**Selecting a crystal by density from a set of crystals of space group Pmmn that contain tin**

Which of 11 crystals of space group Pmmn that contain tin has a density of 10.45 g/cm³, to within 0.20 g/cm³? We calculate the density for one candidate at a time, using MACE-MPA-0 in MACE 0.3.16. For each candidate we already know the mean atomic mass, as shown in the following table.

```
candidate  mean atomic mass (u)
HfSnO4                     60.2
In3Sn                     115.8
Pd3Sn                     109.5
MgSn                       71.5
Ag3Sn                     110.6
NiCu2Sn                    76.1
InPtSn                    142.9
SiGe2SnO8                  35.0
Cu3Sn                      77.3
SiGeSn2O8                  38.8
Sn2SeS                     87.1
```

The search is guided by a trend seen in earlier results for crystals of space group Pmmn that contain tin. In these, the ones with a higher mean atomic mass mostly have a higher density as well.

Beginning with Cu3Sn, we find 8.90 g/cm³.

We are below the target and therefore move to a higher mean atomic mass. For Ag3Sn, at 110.6 u, we find 9.43 g/cm³.

This is too low, so we turn to a crystal with a higher mean atomic mass: In3Sn, whose mean atomic mass is 115.8 u. It gives 6.99 g/cm³.

Contrary to our rule of thumb, In3Sn takes us further from the target. Clearly the mean atomic mass does not decide everything, and the search goes on. We are below the target and therefore move to a higher mean atomic mass. For InPtSn, at 142.9 u, we find 10.38 g/cm³.

The result meets the condition, so this is the crystal sought, found after four runs.